## Searching crystals that contain zirconium for a target net spin moment per atom

I look for a net spin moment per atom of 0.400 μB, within 0.020 μB, among 16 crystals that contain zirconium. Each candidate is calculated separately with PBE+U in VASP. Each candidate's volume per atom, taken from earlier calculations, is shown below.

| candidate | structure | volume per atom (Å³) |
|---|---|---|
| ZrFeAgO4 | Pnma | 12.86 |
| LiZr2NiF11 | C2/m | 13.80 |
| KZrMnF7 | Cmcm | 15.48 |
| Zr2FeO5 | Cmcm | 14.06 |
| KZr2MnF11 | P-1 | 16.04 |
| La3ZrFe5O14 | P321 | 13.92 |
| ZrCr4Sn5O15 | Cmm2 | 13.29 |
| ZrMnO3 | R3c | 12.52 |
| ZrFeAgF7 | Cmcm | 14.56 |
| Ca2ZrVO6 | P-1 | 12.30 |
| EuZrGeO5 | P-1 | 14.59 |
| CsZrMnF7 | Cmcm | 16.45 |
| Zr2MnAu2F14 | C2/m | 15.94 |
| Ca4ZrMn3O12 | Amm2 | 11.76 |
| NaZrMnF7 | Cmcm | 14.99 |
| RbZrMnF7 | Cmcm | 15.85 |

My choice follows earlier results for crystals that contain zirconium, in which the net spin moment per atom is mostly larger where the volume per atom is larger. Starting with ZrFeAgO4: 0.000 μB. That is below the target. Next is KZrMnF7, with a larger volume per atom of 15.48 Å³. Result: 0.500 μB. The last two results, joined by a straight line, point to a volume per atom of about 14.96 Å³. I pick NaZrMnF7, at 14.99 Å³, and get 0.500 μB. Too high. Moving to a smaller volume per atom, the next choice is ZrFeAgF7 (14.56 Å³), which yields 0.400 μB. This is the crystal I was looking for.